# Finding the thickness of a film with (11-20) faces that gives MoP (WC type) a chosen mean nearest-neighbour distance

We want the mean nearest-neighbour distance of MoP (WC type) to come to 2.3939 Å, within 0.0008 Å, and ask which thickness of a film with (11-20) faces achieves this. The answer comes from PBEsol calculations in GPAW. We can carry out runs at 6.4, 8, 9.6 and 11.2 Å and at no other settings.

Our first calculation is made at 9.6 Å. It gives 2.4069 Å. The value is too high, but from one run we cannot tell the direction. So we try 6.4 Å, which gives 2.3935 Å. The search is finished, since this value is close enough to 2.3939 Å. It took two runs.